### Searching among crystals that contain nitrogen for a target band gap

The question in this section is which of 14 crystals that contain nitrogen has a band gap of 0.512 eV, to within 0.060 eV. The band gap was calculated one candidate at a time with PBEsol in the unnamed plane-wave code.

The table below lists the mean nearest-neighbour distance of each candidate, taken from earlier calculations.

\begin{tabular}{lrr}
\hline
candidate & structure & mean nearest-neighbour distance (Å) \\
\hline
HfNbN2 & P-6m2 & 2.21 \\
AlGa3InN5 & R3m & 1.94 \\
Mg3SiGe2P3N3 & P31m & 1.98 \\
Al3GaInN5 & R3m & 1.92 \\
W3N2 & R-3m & 2.16 \\
HfTi2N2O & I4mm & 2.09 \\
Nb2V2CN3 & P3m1 & 2.11 \\
HfSiN2O & Cc & 1.73 \\
Sc7AlN8 & Fmm2 & 2.06 \\
Hf3Ge3N8 & Imm2 & 1.97 \\
Ga3In2N5 & I-4m2 & 2.00 \\
Ga5InN6 & Cm & 1.96 \\
Ti2RuC2N & P-3m1 & 2.12 \\
HfNb2CN2 & P3m1 & 2.21 \\
\hline
\end{tabular}

Previous results indicate that, for crystals that contain nitrogen, those with a larger mean nearest-neighbour distance tend to have a smaller band gap. I used this to select the candidates.

First, Ga5InN6 was calculated, and the result is 1.193 eV.

The value is above the target, so the next candidate has a larger mean nearest-neighbour distance. This is Sc7AlN8 (2.06 Å), which gives 0.514 eV.

This lies close enough to the target of 0.512 eV, so the search ended with this crystal after two runs.